Question: which of these 8 crystals of three elements reaches a maximum zone-centre phonon frequency without LO shift of 3114.2 cm⁻¹, within 10.0 cm⁻¹? We answer it with rev-vdW-DF2 in CP2K 2026.2, one candidate per run. We already know the mean nearest-neighbour distance of every candidate from earlier calculations:

| candidate | mean nearest-neighbour distance (Å) |
|---|---|
| TaW2Mo (F-43m) | 2.762 |
| H3CCl (P2_1/c) | 1.242 |
| HfTiS4 (P3m1) | 2.487 |
| ZnCdSe2 (P3m1) | 2.536 |
| GeSnSe2 (R3m) | 2.827 |
| ReMoS4 (P-6m2) | 2.415 |
| Al3SbAs2 (Imm2) | 2.514 |
| BaLiBi (P-6m2) | 3.143 |

This rule holds for crystals of three elements in earlier results: if the mean nearest-neighbour distance is larger, the maximum zone-centre phonon frequency without LO shift is mostly lower. It guides the search. The first candidate is HfTiS4. The calculation gives 346.5 cm⁻¹. This is too low. So we pick a crystal with a smaller mean nearest-neighbour distance: H3CCl, with 1.242 Å. It gives 3119.1 cm⁻¹. This is the crystal we were looking for.